At what strain along [010] under uniaxial stress does Al2GaInSb3As (Pm) have a band gap of 0.459 eV, within 0.004 eV? This is determined by calculation, using r2SCAN in GPAW 26.7.0. Only the settings -2, -1, 0, +1 and +2 % are available for calculation.

We began at 0 %, which gives 0.443 eV.

The value is below the target. With only one point the direction is unknown, so we tried +2 %, which gives 0.471 eV.

The last two runs, joined by a straight line, point to about +1.1 %. The run at +1 %, the nearest available, gives 0.459 eV.

This is within tolerance of the target, so the search ends after three runs.